Here we search 9 crystals of space group Imm2 for a density of 5.42 g/cm³, allowing 0.06 g/cm³ either way. Every calculation is an LDA run in GPAW, made for one candidate before moving on. For every candidate the mean atomic mass is known beforehand, as listed here.

\begin{tabular}{lr}
\hline
candidate & mean atomic mass (u) \\
\hline
Sc2GeTe3S & 82.49 \\
AlIn2Sb2As & 95.84 \\
MgZn2Se3 & 65.33 \\
Si3GeSn2 & 65.72 \\
Sc2GeTe3Se & 89.19 \\
ZnCdHgS3 & 79.09 \\
AlGa2SbAs2 & 73.01 \\
MgZn2S3 & 41.87 \\
Al2GaBi2P & 95.44 \\
\hline
\end{tabular}

In earlier results for crystals of space group Imm2, those with a higher mean atomic mass have mostly had a higher density, so we choose candidates with this in mind.

The search opens with Sc2GeTe3Se, which gives 5.76 g/cm³.

That is too high, so we turn to a crystal with a lower mean atomic mass: Sc2GeTe3S, whose mean atomic mass is 82.49 u. It gives 5.39 g/cm³.

So this is the crystal we were seeking, and no further candidates need be examined.